We sought the biaxial strain in the (0001) plane at which MgSiO3 (R-3) had a minimum direct gap of 5.25 eV, within 0.06 eV, and answered the question with PBE in FLEUR. All structures used here had first been relaxed with PBEsol. Only the settings -1.5, 0, +1.5 and +3 % were open to calculation.

The first run, at +1.5 %, gave 5.77 eV.

As the result lay above the target and the direction was not yet known, a second run was made at -1.5 %. This gave 6.56 eV.

The last two runs, joined by a straight line, pointed to about +3.5 %. The next run was therefore made at +3 %, the nearest setting available, and gave 5.29 eV.

Since the value was within the tolerance, the search concluded, having required three runs in all.